At which strain along [0001] under uniaxial stress does the volume per atom of Cs6Cl4O (R-3c) reach 39.24 Å³, within 0.03 Å³? Calculations with r2SCAN in the unnamed code answer this. The available settings are -1, 0, +1 and +2 %. No others can be used.

A first run at 0 % gives 39.07 Å³.

The value so far is too low. It is known that stretching a crystal usually gives it more volume. The next run therefore used +1 % and gave 39.25 Å³.

This is within the tolerance, and the search ends.